# Which shear strain between [0001] and [11-20] gives MoC (WC type) the Fermi velocity I want

I wanted the shear strain between [0001] and [11-20] at which MoC (WC type) has a Fermi velocity of 5.720 ×10⁵ m/s, to within 0.005 ×10⁵ m/s. To find it, I ran r2SCAN in VASP 6.6.1. The only settings available for runs are 0, +1.8, +3.6 and +5.4 %.

At 0 % the result is 5.816 ×10⁵ m/s. Since the starting setting was already an extreme one and the result was too high, I could only move in one direction. The next run, with +3.6 %, gives 5.775 ×10⁵ m/s. Still short of the target in the same direction. At +5.4 % the result is 5.717 ×10⁵ m/s. That is close enough to 5.720 ×10⁵ m/s, so I ended the search here. Interpolated between runs, 5.720 ×10⁵ m/s falls at roughly +5.31 %.